## Search among crystals of space group Amm2 for a crystal with the wanted volume per atom

We are looking for a crystal with a volume per atom of 15.278 Å³, give or take 0.100 Å³, among 9 crystals of space group Amm2. Each candidate is calculated in turn with PBEsol, using CP2K.

The mean atomic mass of every candidate is already known and is listed below.

| candidate | mean atomic mass (u) |
|---|---|
| NiPt2Ge2 | 118.82 |
| ZrW3Si8 | 72.29 |
| Sr2ZrSnO6 | 48.12 |
| ZrTa3Si8 | 71.56 |
| ScTiPt2 | 120.75 |
| SrTiO3 | 36.70 |
| TiVSi4 | 35.19 |
| CoNiB2 | 34.81 |
| BaSrZr2O6 | 50.34 |

For crystals of space group Amm2, earlier data show a larger volume per atom mostly accompanying a higher mean atomic mass. That trend informs which candidate comes next.

Starting with Sr2ZrSnO6: 14.118 Å³.

Too low. Moving to a higher mean atomic mass, we try ZrTa3Si8 (71.56 u), which gives 15.223 Å³.

That matches the target of 15.278 Å³. Search closed after two runs.